The question here is at which biaxial strain in the (001) plane the density of SiGeSn2 (P-4m2) reaches 5.15 g/cm³, within 0.01 g/cm³. Calculations with PBEsol in VASP 6.6.1 answer it. One thing to be aware of is that the setting cannot be varied freely. Runs are possible at -1.5, -1, -0.5 and 0 % and at no other values.

At −0.5 %, the starting point, the result is 5.09 g/cm³. The current result is too low, and stretching a crystal usually lowers its density. Putting those two together, the next setting to try was −1.5 %. It gave 5.15 g/cm³. This result is within the tolerance, which ends the search.